At what biaxial strain in the (001) plane does the density of NiCu2 (I4/mmm) come to 8.855 g/cm³, within 0.007 g/cm³? Calculations with MEAM in LAMMPS will settle this. The calculations are limited to a fixed set of settings, namely -0.8, 0, +0.8 and +1.6 %, and no values in between are available.

A first run at −0.8 % yields 8.997 g/cm³.

The value so far is too high. Since stretching a crystal usually lowers its density, the next setting should lie on the side this indicates, and so we take +0.8 %, which gives 8.898 g/cm³.

A linear estimate from the last two runs puts the target at roughly +1.49 %. The nearest setting is +1.6 %, which gives 8.853 g/cm³.

The result is close enough to the target of 8.855 g/cm³, and no further runs are needed.